Selecting among crystals of space group R-3m a crystal with a chosen effective hole mass

Our question is which of 11 crystals of space group R-3m has an effective hole mass equal to 1.09 mₑ, within a tolerance of 0.03 mₑ. We answer it by calculating one candidate at a time, with LDA in CP2K 2026.2.

For each candidate, the band gap is known from earlier calculations and is shown below.

| candidate | band gap (eV) |
|---|---|
| Na5BrCl4 | 4.1 |
| MnSe | 0.4 |
| Ca3ZnO4 | 3.4 |
| Mg3ZnS4 | 1.5 |
| Mg3ZnSe4 | 0.6 |
| Sc4InN5 | 0.3 |
| SiGe5N8 | 2.2 |
| Sc2Se3 | 0.9 |
| Ca3MgC4N8 | 3.4 |
| KLaTe2 | 1.2 |
| Mg3ZnO4 | 3.2 |

Among crystals of space group R-3m, a larger band gap has mostly gone together with a larger effective hole mass in earlier results. This helps us decide which candidate to try next.

Our starting candidate is KLaTe2, whose effective hole mass is found to be 0.38 mₑ. This is too low, so we next choose a crystal with a larger band gap: Na5BrCl4, whose band gap is 4.1 eV. It gives 1.09 mₑ. Its value matches the target of 1.09 mₑ within the tolerance, so this crystal is the one we sought.